**Search over pressure for a target minimum direct gap in ZrTiO4 (P2_1/m)**

Using GPAW 26.7.0 with PBE, we locate the pressure at which ZrTiO4 (P2_1/m) reaches a minimum direct gap of 2.99 eV to within 0.01 eV. The available settings are limited to 0, 2.5, 5 and 10 GPa.

The first run, at 0 GPa, gives 2.83 eV. Since the first run starts from the edge of the range and gives too low a value, the search can only move one way. The run with 5 GPa follows and gives 2.91 eV. A linear estimate from the last two runs places the target near 10.0 GPa. We run the closest available setting, 10 GPa, and obtain 2.99 eV. This satisfies the tolerance, and the search concludes.